This part of the report searches 11 crystals of space group C2/m for one with a Debye temperature of 504 K, within 10 K, and the Debye temperature of each candidate is calculated in turn with PET-OMat-S in UPET 0.3.1.

Earlier calculations provide the mean nearest-neighbour distance of all the candidates, and these values are collected in the following table.

```
candidate   mean nearest-neighbour distance (Å)
Sc4Ga3N7                                 2.1137
CoNi2Cu                                  2.4800
Cd6Te3Se2S                               2.8815
AlAuC2N4                                 1.4209
Sc4AlN5                                  2.1877
Al5Fe2Ni3                                2.4584
TaNbAl6                                  2.7283
Co2RhRu                                  2.5717
AlCo2Ni                                  2.4646
ZrHfCo4Si4                               2.3650
Mg3Te2S                                  2.7942
```

Since earlier results for crystals of space group C2/m show that a larger mean nearest-neighbour distance generally comes with a lower Debye temperature, this was used as a guide in the search.

1. The first candidate is CoNi2Cu, whose Debye temperature comes out as 450 K.
2. As this is too low, a crystal with a smaller mean nearest-neighbour distance was needed, so ZrHfCo4Si4 (mean nearest-neighbour distance of 2.3650 Å) came next and gave 502 K.

Since this result lies within the tolerance, this crystal is the one being looked for, and the search was complete after two runs.